Using SIESTA 5.4.2 with PBE, we search for the biaxial strain in the (100) plane that brings the mean nearest-neighbour distance of RbLaIrO4 (I4mm) to 2.162 Å within 0.001 Å. Runs can be carried out only at -1, 0, +1 and +2 %, with no intermediate settings.

At 0 %, the initial calculation yields 2.158 Å. The value obtained so far is too low. It is known that stretching a crystal usually moves its atoms apart, so the search moves to +2 % and obtains 2.171 Å. A linear estimate from the last two points places the target near +0.6 %. We run the closest setting, +1 %, and obtain 2.162 Å. No further adjustment is required, as this result meets the tolerance.